For Ta4Ru2N3 (C2/m), the aim is to locate the biaxial strain in the (001) plane at which the mean nearest-neighbour distance equals 2.117 Å within 0.001 Å. The runs below were done with r2SCAN in VASP 6.6.1. For this question the available runs cover -0.75, 0, +0.75 and +1.5 % only.

Starting at 0 %, the calculation gives 2.112 Å. The value so far is too low, and since stretching a crystal usually moves its atoms apart, the next setting to try is +1.5 %, which gives 2.123 Å. A linear estimate from the last two results puts the target near +0.68 %, so the next run is at +0.75 %, the closest setting available, and gives 2.117 Å. The result lies within the allowed deviation from the target, so the search ends after three runs.